We want to find the pressure at which Si6GeSn (P-42m) has a volume per atom of 22.08 Å³, give or take 0.03 Å³. The runs use PBE in VASP. For this question the available settings are 0, 0.5, 1, 1.5 and 2 GPa. Intermediate values cannot be run.

A first run at 0 GPa yields 22.49 Å³. The result so far is too high, and pressure lowers the volume per atom. On that basis the search continues with 1 GPa, which returns 22.20 Å³.

From the last two runs, a linear estimate gives about 1.41 GPa. At 1.5 GPa, the nearest available setting, the result is 22.07 Å³. This meets the target of 22.08 Å³ within the tolerance, so no further runs are needed.